# Choice of biaxial strain in the (10-10) plane for a target density in AlGa2N3 (P3m1)

The question is which biaxial strain in the (10-10) plane gives AlGa2N3 (P3m1) a density of 5.211 g/cm³, allowing a deviation of 0.010 g/cm³. I answer it with VASP, at the PBEsol level. Calculations can be done at -1.6, -0.8, 0, +0.8 and +1.6 % and at no other settings.

I start at -1.6 % and obtain 5.330 g/cm³.

The value so far is too high. Since stretching a crystal usually lowers its density, I move to 0 %, which gives 5.215 g/cm³. This is within the tolerance, so I stop here.